This section determines the strain along [010] under uniaxial stress at which the volume per atom of Zn3TeSeS (Cm) equals 23.99 Å³ to within 0.01 Å³, using PBE calculations in GPAW. Only the settings -2.4, -1.6, -0.8 and 0 % are accessible to the calculations.

The first run, at 0 %, gives 24.07 Å³. The current value is too high. It is known that stretching a crystal usually gives it more volume. The search therefore moves to −1.6 %, which yields 23.90 Å³. The straight line through the two most recent results meets the target at roughly −0.75 %. At −0.8 %, the nearest setting that can be used, the calculation gives 23.99 Å³. The result is within the tolerance, so the search is complete after three runs.